A screen of crystals that contain thallium for a desired effective electron mass

Among 8 crystals that contain thallium, the search is for a crystal with an effective electron mass of 0.24 mₑ, within 0.01 mₑ, and the candidates are taken one by one and calculated with PBEsol using FLEUR MaX-R8.1. The calculations start from crystal structures that had already been relaxed with PBE. For each of the candidates, the band gap is known from previous calculations, as summarised in the table that follows.

| candidate | structure | band gap (eV) |
|---|---|---|
| MgTlH3 | cubic perovskite | 0.718 |
| Cs3Tl2Cl5 | P4/mmm | 3.434 |
| Tl2SnPbI6 | P4/m | 1.034 |
| LuTlO2 | R-3m | 1.045 |
| Tl3BrCl2 | P-6m2 | 2.076 |
| TlPbI3 | cubic perovskite | 1.354 |
| YTlO3 | R32 | 0.989 |
| Tl3I2Br | P-6m2 | 1.896 |

Previous results for crystals that contain thallium suggest a common trend: where the band gap is larger, the effective electron mass is mostly larger as well, and the search draws on this.

For the first candidate, LuTlO2, the result is 0.61 mₑ.

Since this is too high, a crystal with a smaller band gap is taken next: YTlO3, with a band gap of 0.989 eV, which gives 0.25 mₑ.

This crystal is therefore the one that was sought, and the search ends here.